For MgCl2 (CdI2 type), we vary the number of layers until the minimum direct gap matches 5.2 eV within 0.1 eV. All runs use LDA in CP2K 2026.2. The available settings are limited to 1, 2, 3 and 4 layers.

At 2 layers, the first calculation yields 5.4 eV.

This is too high, and a single run does not show which way to go, so we add a run at 4 layers. It gives 5.0 eV.

The target lies between the results at 2 layers and 4 layers, so we next run 3 layers, which lies between them. It gives 5.2 eV.

This value is within the tolerance, which ends the search.

The table that follows gives each run described above, in chronological order.

| layers | minimum direct gap (eV) |
|---|---|
| 2 | 5.4 |
| 4 | 5.0 |
| 3 | 5.2 |